Calculations with MACE-MPA-0 in MACE 0.3.16 are made one candidate at a time, to find which of 10 crystals that contain sulfur has a transverse speed of sound of 2.674 km/s, within 0.040 km/s.

Previous calculations supply the volume per atom for all of the candidates, collected here.

\begin{tabular}{lrr}
\hline
candidate & structure & volume per atom (Å³) \\
\hline
SrHf2PbS6 & Amm2 & 23.8 \\
AgAsS2 & R-3m & 19.3 \\
ZnCd2S3 & P3m1 & 24.2 \\
Cs8TeSeS2 & C2/m & 50.6 \\
Cd6TeSe4S & P3m1 & 30.7 \\
Cd4TeSeS2 & C2/m & 23.5 \\
Zn3Be3Te2Se3S & P31m & 21.8 \\
Na4SeSO8 & F222 & 14.0 \\
MgZn7S8 & P3m1 & 20.6 \\
Sc2Se2S & P-6m2 & 25.5 \\
\hline
\end{tabular}

Earlier results for crystals that contain sulfur show that those with a larger volume per atom mostly have a lower transverse speed of sound, which helps guide the choice. To begin, Cs8TeSeS2 is calculated. Its transverse speed of sound is 1.382 km/s. To bring the value up, a crystal with a smaller volume per atom is chosen: Zn3Be3Te2Se3S, at 21.8 Å³. It gives 2.535 km/s. By a linear estimate from the last two results, the target lies near a volume per atom of 18.3 Å³. The closest remaining candidate is AgAsS2, at 19.3 Å³, which yields 2.020 km/s. The rule of thumb fails for AgAsS2, whose result moves away from the target. Something besides volume per atom matters, so more candidates follow. To bring the value up, a crystal with a smaller volume per atom is chosen: Na4SeSO8, at 14.0 Å³. It gives 2.687 km/s. This crystal fits, and the search ends here.